Here 9 crystals that contain oxygen are screened for a shear modulus of 48 GPa, with a tolerance of 3 GPa, by calculating one candidate after the other with SevenNet-0 in SevenNet.

The candidates and their formation energies, as obtained in earlier calculations, are as follows:

| candidate | formation energy (eV/atom) |
|---|---|
| Sc5InO9 (Cm) | -3.18 |
| ZnCd2CuO4 (Pm) | -0.95 |
| K2BaGeO4 (I-4) | -2.00 |
| Si6GeSnO16 (C2/m) | -2.33 |
| Ba3Mg2CdB3O9F3 (R3) | -2.82 |
| ScAlO3 (R3c) | -3.28 |
| Ge2OF5 (C2/m) | -2.14 |
| Li2Ta3NbAg2O12 (R3) | -2.31 |
| HfTiPb2O6 (Amm2) | -2.47 |

Earlier results for crystals that contain oxygen show that those with a higher formation energy mostly have a lower shear modulus, which helps guide the choice of the next candidate.

First up is K2BaGeO4, with a result of 11 GPa. As the result lies below the target, the search continues with Ba3Mg2CdB3O9F3, where the formation energy is lower at -2.82 eV/atom, and obtains 25 GPa. Being too low, this calls for a candidate with a formation energy that is lower. Sc5InO9, at -3.18 eV/atom, gives 56 GPa. Going by the results so far and the rule that guided the search, the crystal we want should have a formation energy somewhere between -3.18 eV/atom and -2.82 eV/atom, but none of the candidates still untried falls in that range. The closest result came from Sc5InO9, at 56 GPa, so this is where the search ends after three runs.